Calculations with LDA in VASP serve to find the share of As replaced by P at which the mean nearest-neighbour distance of AlBAsN (P-6m2) equals 1.814 Å within 0.002 Å. No settings other than 0, 25, 50, 75 and 100 % were accessible to the calculations.

At 75 %, the first run yields 1.821 Å.
The value is too high, but one run cannot show the direction. A second run at 100 % gives 1.815 Å.
With this value inside the tolerance, no further runs are needed.